The task is to find which of 8 crystals that contain selenium has an effective electron mass of 0.050 mₑ, within 0.004 mₑ. The effective electron mass is calculated for one candidate at a time with PBEsol in VASP.

For each candidate, the band gap from earlier calculations is given in the following table.

| candidate | structure | band gap (eV) |
|---|---|---|
| MgInSe2I | P2/m | 0.51 |
| Al2CdSe4 | I-4 | 2.02 |
| Zn3HgSe4 | Pm | 0.41 |
| Al2GaInSe6 | Pm | 0.76 |
| Zn5TeSe3S | Imm2 | 1.02 |
| Zn2TeSe | P3m1 | 0.47 |
| AlGaCu2Se4 | P222_1 | 0.50 |
| Zn3Cd3SeS5 | Cm | 1.24 |

The selection relies on a trend seen in earlier results for crystals that contain selenium: a larger band gap mostly accompanies a larger effective electron mass.

The search begins with Al2GaInSe6, which gives 0.195 mₑ. With the value too high, the next choice is Zn3HgSe4, whose band gap of 0.41 eV is smaller. The calculation gives 0.052 mₑ. The value is within the tolerance of the target, so this is the crystal that was looked for, and two runs were needed.